The task is to find which of 12 crystals that contain zinc has a volume per atom of 19.89 Å³, within 0.40 Å³. The volume per atom is calculated one candidate at a time with PBE+U in VASP. The mean atomic mass of every candidate was known beforehand. Here it is:

| candidate | structure | mean atomic mass (u) |
|---|---|---|
| ZnNiSn2O6 | R3 | 45.75 |
| ZnPbTe2 | P3m1 | 131.94 |
| ZnFeCoO4 | P4_122 | 34.88 |
| Gd2Mg9Zn8Os4 | I-42m | 79.01 |
| Eu3Zn10Rh | Pmmm | 86.61 |
| KZnNi2F7 | Imma | 32.26 |
| MnZn3InO6 | Cm | 41.99 |
| MnZnInO4 | Imma | 42.73 |
| LiZnCoF6 | P4_2nm | 27.25 |
| ZrZnNiO4 | C2 | 39.90 |
| BaV2Zn2O8 | P-3m1 | 38.31 |
| Nb2Zn2Co2O9 | P-3c1 | 38.56 |

Earlier results for crystals that contain zinc show that those with a higher mean atomic mass mostly have a larger volume per atom. That gives a sensible way to choose which candidate to try.

Starting with ZnNiSn2O6, the calculated volume per atom is 11.73 Å³. This is less than the target, which points toward a higher mean atomic mass. Gd2Mg9Zn8Os4, with 79.01 u, gives 20.06 Å³. Gd2Mg9Zn8Os4 meets the target with 20.06 Å³, after two runs.